# Searching crystals that contain chlorine for a target volume per atom

Among 8 crystals that contain chlorine, I looked for one with a volume per atom of 30.3 Å³, within 0.5 Å³. I calculated the volume per atom with PW91 in SIESTA, one candidate at a time.

I already had the mean atomic mass of each candidate. The list follows.

```json
[
  {"candidate": "CsHgCl3 (cubic perovskite)", "mean atomic mass (u)": 87.97},
  {"candidate": "Li4AgCl5 (Immm)", "mean atomic mass (u)": 31.29},
  {"candidate": "KClO4 (I4_1/a)", "mean atomic mass (u)": 23.09},
  {"candidate": "MgCuPCl (Pmm2)", "mean atomic mass (u)": 38.57},
  {"candidate": "NaCl (CsCl type)", "mean atomic mass (u)": 29.22},
  {"candidate": "Na5I2Cl3 (C2/m)", "mean atomic mass (u)": 47.51},
  {"candidate": "CsGeCl3 (cubic perovskite)", "mean atomic mass (u)": 62.38},
  {"candidate": "Hg2AsCl (R3m)", "mean atomic mass (u)": 127.89}
]
```

I chose candidates using a trend from earlier results for crystals that contain chlorine. Within this group, a higher mean atomic mass is mostly accompanied by a larger volume per atom.

I calculated NaCl first. The result was 21.1 Å³. The value lies below the target, so I went on to CsHgCl3, whose mean atomic mass is higher (87.97 u). It gave 31.2 Å³. That is too high, so I moved to a crystal with a lower mean atomic mass: CsGeCl3, at 62.38 u. It gave 30.5 Å³. With this result within the tolerance, the search is over after three runs, and this is the crystal I was after.